At which biaxial strain in the (0001) plane does MoS2 (R3m) have a minimum direct gap of 1.797 eV? Tolerance 0.010 eV. Runs use r2SCAN in Quantum ESPRESSO. Geometry came from an earlier relaxation with PBE+D3(BJ), not with the method used here. Settings are limited to -1, -0.5, 0, +0.5 and +1 %. Other values cannot be run.

Initial setting -0.5 %. Got 1.958 eV. Over the target. A second setting is needed, +0.5 %. Result is 1.834 eV. From a straight line through the last two results: about +0.80 %. Nearest setting, +1 %, gives 1.775 eV. The search ends here. The results for +0.5 % and +1 % bracket 1.797 eV, but both miss the tolerance. +1 % comes closest with 1.775 eV. A line through the two results hits 1.797 eV near +0.81 %.